## Screening crystals of space group R3c for a target band gap

Calculations with mBJ in VASP 6.6.1, done for one candidate at a time, are used to find which of 9 crystals of space group R3c has a band gap of 5.92 eV, within 0.20 eV. With PBE, the crystal structures had been relaxed prior to the calculations reported here.

The following table lists the known mean atomic mass of every candidate.

```
candidate  mean atomic mass (u)
ScAlO3                       24
ScInO3                       42
AlGaS3                       39
ScGaO3                       33
Ag3PSe3                      84
LiNbO3                       30
TiFeO3                       30
Ag3BiSe3                    110
BiFeO3                       63
```

Guiding the choice is a trend seen in earlier results for crystals of space group R3c: a higher mean atomic mass mostly goes with a smaller band gap.

The search begins with ScInO3, which gives 4.49 eV. The next candidate, ScAlO3, has a lower mean atomic mass (24 u), as the last result was too low. It gives 5.84 eV. With this crystal found, the search is complete after two runs.